### The strain along [100] under uniaxial stress that gives Sr2MgMoO6 (I4/m) a chosen band gap

At what strain along [100] under uniaxial stress does Sr2MgMoO6 (I4/m) have a band gap of 2.288 eV, within 0.004 eV? PBEsol runs in the unnamed plane-wave code are used to find out. At -2.4, -1.2, 0, +1.2 and +2.4 % a run is possible, and at no other setting.

Starting at 0 % yields 2.275 eV. That is too low. One run cannot show which way to go, so a second one follows at +1.2 %. It gives 2.244 eV. The last step went the wrong way. Next comes −1.2 %, on the other side. It gives 2.286 eV. Here the search ends, since the result is within the tolerance.